## Finding the biaxial strain in the (001) plane at which MnFeNi2 (Pmmm) reaches the wanted volume per atom

This report tracks a search for the biaxial strain in the (001) plane that brings the volume per atom of MnFeNi2 (Pmmm) to 11.143 Å³ within 0.030 Å³, using PBEsol in VASP. The available settings are limited to -2, -1, 0, +1 and +2 %.

At 0 %, the first run gives 10.832 Å³. So far the result is too low, and stretching a crystal usually gives it more volume. The search therefore moves to +2 %, giving 11.146 Å³.

This is close enough to the target, and the search ends after two runs. Interpolated between runs, exactly 11.143 Å³ corresponds to about +1.98 %.